## Finding the share of Se replaced by S at which PbSe (rock salt) reaches a given volume per atom

The task is to find the share of Se replaced by S at which PbSe (rock salt) has a volume per atom of 29.543 Å³, within 0.100 Å³. For this, calculations are made with PBE in CP2K. Runs are restricted to a fixed set of settings, namely 0, 25, 50, 75 and 100 %.

To begin with, a calculation is made at 50 %. It gives 28.823 Å³.

This value is too low. From a single run it cannot be told in which direction to go, so a second run is made at 25 %. It gives 29.535 Å³. The required accuracy has been reached, and the search is finished with two runs.